The pressure at which the lattice parameter a of Zn2CdHg3O6 (P3m1) reaches 3.3146 Å, within 0.0100 Å, is sought by calculations with r2SCAN in VASP 6.6.1. Runs are restricted to 0, 3, 6, 9 and 12 GPa.

The initial calculation is performed at 0 GPa and yields 3.4241 Å. The value obtained so far is too high. Since pressure usually shortens the lattice parameters, 6 GPa was run next, and 3.3205 Å was obtained. The result is close enough to 3.3146 Å, so the search is ended. In total, two runs were made.